# Which of the crystals that contain zinc has the wanted cohesive energy

The question was which of 11 crystals that contain zinc had a cohesive energy of 3.42 eV/atom, within 0.08 eV/atom. I calculated the cohesive energy for one candidate at a time with r2SCAN in VASP. Each candidate's mean atomic mass was known in advance and is given here.

| candidate | structure | mean atomic mass (u) |
|---|---|---|
| MgZnO2 | P-4m2 | 30.4 |
| SrZn2O3 | Immm | 44.4 |
| ZnTe | zinc blende | 96.5 |
| ZnCN2 | R-3m | 26.4 |
| ZnCdTeSe | Pmm2 | 96.1 |
| ZnCdSeS | Pmm2 | 72.2 |
| ZnCdO2 | P-4m2 | 52.4 |
| ZnAlPSe | R3m | 50.6 |
| ZnBeSe2 | R3m | 58.1 |
| ZnGeO3 | R3c | 37.2 |
| ZnAlSbSe | R3m | 73.3 |

For crystals that contain zinc, a higher mean atomic mass had mostly gone with a lower cohesive energy in earlier results. I chose candidates with that in mind.

1. I started with ZnGeO3, which gave 4.43 eV/atom.
2. Too high, so I moved to a higher mean atomic mass and tried ZnCdSeS, whose mean atomic mass is 72.2 u. The result was 2.83 eV/atom.
3. The last two points, on a straight line, pointed to a mean atomic mass of about 59.3 u. Among the remaining crystals, ZnBeSe2 with 58.1 u was closest. It gave 3.44 eV/atom.

Since that was close enough to 3.42 eV/atom, this crystal was the one sought.